Crystals that contain molybdenum: locating a crystal with a prescribed volume per atom

We searched 9 crystals that contain molybdenum for a crystal whose volume per atom equals 16.63 Å³ to within 0.30 Å³, calculating one candidate at a time with rSCAN in GPAW 26.7.0.

The mean atomic mass was already known for every candidate and is listed below.

| candidate | mean atomic mass (u) |
|---|---|
| VMoN2 (P-3m1) | 43.73 |
| TiMo (Cmmm) | 71.91 |
| NbMo (CsCl type) | 94.43 |
| MoP (WC type) | 63.46 |
| TaW2Mo (Heusler) | 161.15 |
| AlMoN2 (P-3m1) | 37.74 |
| RuWMo2 (Heusler) | 119.20 |
| TaMo (CsCl type) | 138.45 |
| VMo (CsCl type) | 73.45 |

For crystals that contain molybdenum, previous results indicated that a higher mean atomic mass was mostly accompanied by a larger volume per atom. This trend was used to choose the next candidate.

The search began with VMo, which gave 14.28 Å³.

The result was too low, so a crystal with a higher mean atomic mass was chosen next: RuWMo2, with a mean atomic mass of 119.20 u. It gave 15.28 Å³.

As the last result was too low, the search moved to a higher mean atomic mass and took TaMo (138.45 u), giving 16.62 Å³.

With this result, the crystal that was looked for had been found.